At which biaxial strain in the (0001) plane does the volume per atom of Zn2TeS (R3m) reach 24.288 Å³, within 0.040 Å³? Calculations with Stillinger-Weber in LAMMPS 22 Jul 2025 are used to answer this question. Within this study, a crystal can be computed at -1.6, -0.8, 0, +0.8 and +1.6 % only.

The search begins at +1.6 %, where the result is 24.702 Å³. It is well established that stretching a crystal usually gives it more volume. As the current result was too high, the setting +0.8 % was the sensible next choice, and it returned 24.488 Å³. Drawing a straight line through the last two points places the target near +0.05 %. The run is made at 0 %, the nearest possible setting, and returns 24.280 Å³. That is close enough to the target of 24.288 Å³, so the search stops after three runs.